Which of 12 films that contain iodine has an ionisation energy of 5.78 eV, within 0.09 eV? Calculations with PBE in VASP, one candidate at a time, can find out. As a starting point, here is the band gap of each candidate from earlier calculations.

\begin{tabular}{lrrr}
\hline
candidate & crystal structure & film & band gap (eV) \\
\hline
Li3Sc2AlAs3I3(10-10) & P31m & 6.0 Å & 0.729 \\
Cu3I2Br(100) & Imm2 & 4.2 Å & 1.786 \\
Li4IN(11-20) & R-3m & 3.9 Å & 1.373 \\
Mg2AsI(11-20) & R3m & 6.7 Å & 1.361 \\
RbNaICl(110) & P4mm & 12.9 Å & 3.852 \\
Cs2IF(11-20) & R-3m & 4.8 Å & 3.573 \\
Ca4AsPI2(010) & C2/m & 8.7 Å & 1.381 \\
Na3I2Cl(11-20) & P-3m1 & 6.6 Å & 3.075 \\
CsTl2I3(110) & – & 10 Å, Tl at the surface & 1.784 \\
La2I3Cl3(0001) & – & 9 Å, I at the surface & 2.196 \\
KIO4(001) & I4\_1/a & 6.5 Å & 2.606 \\
AgBiAsI(11-20) & P3m1 & 8.5 Å & 0.635 \\
\hline
\end{tabular}

A useful pattern holds for films that contain iodine in earlier results: a larger band gap mostly comes with a higher ionisation energy.

A calculation for Na3I2Cl(11-20) opens the search and yields 5.55 eV.

Since the value is below the target, Cs2IF(11-20) follows, its band gap of 3.573 eV being larger. It returns 5.12 eV.

That result for Cs2IF(11-20) does not fit the rule of thumb, showing that more than band gap is at play. More candidates remain to be tried. To bring the value up, a crystal with a larger band gap is chosen: RbNaICl(110), at 3.852 eV. It gives 5.73 eV.

This is the crystal the search was looking for, found after three runs.